# Search for a given effective hole mass among crystals of space group Amm2

The search looked for an effective hole mass of 0.507 mₑ, within 0.050 mₑ, among 15 crystals of space group Amm2. Each candidate was calculated in turn in GPAW at the PBE level. The minimum direct gap of each candidate, known from earlier calculations, was as follows.

```
candidate     minimum direct gap (eV)
Cd2SeSO8                          2.3
LaNbPb2O6                         2.9
Si14GeSn                          0.6
MgCd3Se4                          0.9
Mg2Zn2SeS3                        2.1
Zn3CdS4                           1.6
KYTi2O6                           2.8
AlIn3P4                           0.9
Ga4Au4TeSe6S                      0.6
Zn3CdTe4                          0.8
Si3SnC4                           1.3
Al4SbAs2P                         0.7
Mg2Cd2Te3Se                       1.2
Zn3CdSe4                          0.8
Al4As3P                           1.5
```

In earlier results for crystals of space group Amm2, those with a larger minimum direct gap tended to have a larger effective hole mass. Candidates were chosen with this in mind. First, AlIn3P4 was taken, giving an effective hole mass of 0.175 mₑ. To raise the value, Al4As3P was calculated next, its minimum direct gap being 1.5 eV and thus larger. The result was 0.252 mₑ. The result was too low, so a crystal with a larger minimum direct gap was taken next: Mg2Zn2SeS3, whose minimum direct gap is 2.1 eV. It gave 0.507 mₑ. The search ended with Mg2Zn2SeS3, whose result of 0.507 mₑ met the target of 0.507 mₑ. In total, three runs were made.